# Which of the crystals of four elements has the wanted elastic constant C33

To find which of 12 crystals of four elements comes within 1.0 GPa of an elastic constant C33 of 54.1 GPa, I ran rev-vdW-DF2 in VASP for one candidate at a time.

Earlier calculations already give the formation energy of every candidate. They are listed below.

| candidate | formation energy (eV/atom) |
|---|---|
| Al2CdSnO6 (P-3m1) | −2.2043 |
| Mg2Ga2Te2S3 (P-3m1) | −0.9480 |
| Mg2Al2Te2S3 (P-3m1) | −1.0838 |
| HfSnSe2S2 (P-3m1) | −0.9302 |
| Ag2PbSbI (P3m1) | −0.1162 |
| NbWSe2S2 (P3m1) | −0.8848 |
| AlSiPS (P3m1) | −0.5779 |
| WMo3Te6Se2 (P-6m2) | −0.2921 |
| AlSnPS (P3m1) | −0.4436 |
| ZnSnSeS (R3m) | −0.5136 |
| GaBAsN (P-6m2) | 0.1461 |
| GeSnTeS (R3m) | −0.3129 |

For crystals of four elements, earlier results show a lower elastic constant C33 mostly in those with a higher formation energy. The search follows this.

The search begins with AlSiPS, whose elastic constant C33 is 32.1 GPa. Since the value is too low, the next choice is Mg2Al2Te2S3, whose formation energy is lower at −1.0838 eV/atom. The result is 53.4 GPa. So this crystal is the one that was wanted, and no further candidates need to be checked.